The volume per atom of FeNi (R-3m) should come to 11.35 Å³, within 0.01 Å³. The biaxial strain in the (0001) plane that achieves this is sought with SevenNet-0 in SevenNet 0.13.0. At 0, +0.5, +1 and +1.5 % a run is possible, and at no other setting.

The first run, at 0 %, gives 11.27 Å³.

Current value: too low. It is known that stretching a crystal usually gives it more volume. Accordingly, +0.5 % comes next and gives 11.35 Å³.

That is within the tolerance of the target, so the search ends.